**Finding the share of Nb replaced by Ta at which Nb (bcc) reaches a target lattice parameter a**

For Nb (bcc), we look for the share of Nb replaced by Ta that gives a lattice parameter a of 3.3197 Å within 0.0007 Å. Each run is a calculation with PBE in VASP 6.6.1. Each run must use one of the following settings: 0, 25, 50, 75 and 100 %.

Starting at 0 %, the value comes out as 3.3067 Å. An extreme setting was tried first. Its result falls short of the target, which leaves settings on one side only. Next: 50 %, with 3.3132 Å. A linear estimate from the last two runs places the target near 100 %. We therefore run at 100 %, the closest setting available, and obtain 3.3198 Å. Since this is within the tolerance, the search is complete.